The target is a volume per atom of 26.848 Å³ for PdPb4 (Ccce), with a tolerance of 0.007 Å³. The setting varied is the strain along [010] under uniaxial stress. Each run uses PBEsol in VASP 6.6.1. Calculations are available only at -1, -0.5, 0, +0.5 and +1 %.

A first calculation at +0.5 % yields 26.910 Å³. A result that is too high calls for a change of setting. The change is chosen because stretching a crystal usually gives it more volume. 0 % is taken next. It yields 26.871 Å³.

A linear estimate gives about -0.29 %. The run is made at -0.5 %, as close as the settings allow. The result is 26.846 Å³. The tolerance is met. The search took three runs in total.